Finding a crystal with a given band gap among crystals that contain phosphorus

Target band gap 1.248 eV, tolerance 0.060 eV, among 11 crystals that contain phosphorus. Calculations one candidate at a time, r2SCAN in VASP. The structures used here were first relaxed with PBE.

The table gives the known mean atomic mass of each candidate.

| candidate | structure | mean atomic mass (u) |
|---|---|---|
| CsCrP2Se7 | C2 | 72.70 |
| BaMg2P2 | P-3m1 | 49.58 |
| Ba3NiP2O | P4/mmm | 78.38 |
| Mo2AsP | Pmn2_1 | 74.45 |
| ZnCdPBr | Cm | 72.17 |
| BP | wurtzite | 20.89 |
| Ga4InP5 | Imm2 | 54.86 |
| Ga3InSbP3 | Pmm2 | 67.33 |
| BaAu4P2 | R-3m | 141.02 |
| Zn4P2S | P4/mmm | 50.79 |
| GaSb2AsP2 | P3m1 | 75.02 |

Among crystals that contain phosphorus, those with a higher mean atomic mass have mostly had a smaller band gap in earlier results. The choice follows this trend.

The first candidate, GaSb2AsP2, gives 0.000 eV. Being below the target, this result points to a crystal with a lower mean atomic mass. BP, whose mean atomic mass is 20.89 u, gives 1.250 eV. This crystal is the one sought. Search complete.